# Finding a crystal with a given shear modulus among crystals of three elements

Among 10 crystals of three elements, the one with a shear modulus of 44.53 GPa is to be found, to within 2.00 GPa. The candidates are calculated one at a time in UPET with PET-OMat-S+D3(BJ). Earlier calculations have provided the mean nearest-neighbour distance of all candidates. They are collected in the following table.

```
candidate	structure	mean nearest-neighbour distance (Å)
CaCdBr4	P2/m	2.828
HgCdSe2	R3m	2.661
ZnPbTe2	P6_3mc	2.757
Ge3Sn3N8	P-6	1.908
ScAgCl4	P2/m	2.523
GaIn3Se4	Pm	2.590
Al4Se3S	Cm	2.402
In3BN4	Cmc2_1	1.855
RbKSe3	Cm	2.796
LiAl5S8	F-43m	2.300
```

For crystals of three elements, the mean nearest-neighbour distance and the shear modulus have mostly moved in opposite directions in earlier results: a larger mean nearest-neighbour distance went with a lower shear modulus. The next candidate is chosen on this basis.

The first candidate is RbKSe3, for which a shear modulus of 9.78 GPa is obtained.

A smaller mean nearest-neighbour distance should bring the value up, so LiAl5S8 is chosen, with 2.300 Å. Its result is 43.70 GPa.

This result lies within the tolerance, and the search among the crystals is stopped here after two runs.